**Selecting from crystals of space group I4/mmm by shear modulus**

We calculate the shear modulus of 10 crystals of space group I4/mmm one after another, with PBEsol in VASP, until one lands within 8.0 GPa of 41.8 GPa. From earlier calculations, the candidates have the following volumes per atom:

```json
[
  {"candidate": "Cr2Tl", "volume per atom (Å³)": 14.619},
  {"candidate": "Hf2NbC3", "volume per atom (Å³)": 11.768},
  {"candidate": "CaRh2P2", "volume per atom (Å³)": 15.295},
  {"candidate": "SrCo2Si2", "volume per atom (Å³)": 15.928},
  {"candidate": "Li3Cl2F", "volume per atom (Å³)": 14.181},
  {"candidate": "Cr2Ga", "volume per atom (Å³)": 12.085},
  {"candidate": "Ta2VC3", "volume per atom (Å³)": 10.386},
  {"candidate": "MoSi2", "volume per atom (Å³)": 13.285},
  {"candidate": "MgPb2SeS2", "volume per atom (Å³)": 24.082},
  {"candidate": "Cr2In", "volume per atom (Å³)": 14.096}
]
```

Earlier results on crystals of space group I4/mmm guide the selection. Where the volume per atom is larger, the shear modulus is mostly lower.

We start with Ta2VC3. Its shear modulus comes out as 222.2 GPa. That is too high, so the next candidate has a larger volume per atom: SrCo2Si2, at 15.928 Å³. It gives 68.5 GPa. The result exceeds the target. We move to a larger volume per atom and pick MgPb2SeS2 (24.082 Å³), which gives 21.4 GPa. No candidate is left to try in the range that matters. The rule guiding the search, together with the results so far, puts the volume per atom of the wanted crystal between 15.928 Å³ and 24.082 Å³. The closest value so far is 21.4 GPa, for MgPb2SeS2. The search ends here.